The question addressed here is which of 10 crystals that contain nitrogen has an elastic constant C44 of 51.5 GPa, within 3.0 GPa. The elastic constant C44 is calculated with MACE-MPA-0 in MACE for one candidate at a time. For each of the candidates, the formation energy is known from previous calculations, as summarised in the table that follows.

| candidate | structure | formation energy (eV/atom) |
|---|---|---|
| TaNb5N6 | P-6 | −0.9761 |
| HfCr5CN5 | P3m1 | −0.4945 |
| GaInN2 | P3m1 | −0.1868 |
| Sc5Al2N7 | R-3m | −1.7117 |
| HgSiSbN | P3m1 | 0.3423 |
| Hf5CN4 | R-3m | −1.6792 |
| HfNbVN3 | I4mm | −1.2860 |
| HfTiCrN3 | P3m1 | −1.3427 |
| ScInN2 | P-3m1 | −0.8217 |
| Ti4In2NO | P-3m1 | −1.2478 |

Previous results for crystals that contain nitrogen suggest an opposing trend: where the formation energy is higher, the elastic constant C44 is mostly lower, and the search draws on this.

The search opens with HfNbVN3, for which the elastic constant C44 comes to 65.3 GPa. The result is too high, so a candidate with a higher formation energy is needed, and TaNb5N6, at −0.9761 eV/atom, gives 101.2 GPa. The result for TaNb5N6 moved away from the target, contrary to the rule of thumb, which shows that the formation energy is not all that counts. The search nevertheless continues. Because the value exceeds the target, GaInN2 is tried next, since its formation energy of −0.1868 eV/atom is higher. It returns 51.9 GPa. This is accordingly the crystal that the search set out to find.